**A target volume per atom among crystals that contain silicon**

There are 11 crystals that contain silicon to choose from, and the target is a volume per atom of 25.7 Å³, within 0.6 Å³. Each candidate gets its own LDA calculation in CP2K.

The table below lists the mean atomic mass of each candidate, known beforehand.

```
candidate	mean atomic mass (u)
Si2C (Imma)	22.73
SiGe3 (P-3m1)	61.49
SiSn (wurtzite)	73.40
TiNiSi4 (R-3m)	36.48
Ca5Si3 (I4/mcm)	35.58
Si3GeO8 (Pmmm)	23.74
Si4SnC7 (P-6)	26.26
SiGe2Sn (Pmm2)	73.01
Si2GeSn2 (Imm2)	73.24
Si3SnC4 (P3m1)	31.38
SiGe2Sn3N8 (C2)	45.82
```

For crystals that contain silicon, earlier calculations suggest that the volume per atom is mostly larger when the mean atomic mass is higher. The choice of candidates follows that trend. To begin, Si2GeSn2 is calculated. Its volume per atom is 24.9 Å³. Since the value is below the target, SiSn follows, its mean atomic mass of 73.40 u being higher. It returns 25.9 Å³. This is the crystal the search was looking for, found after two runs.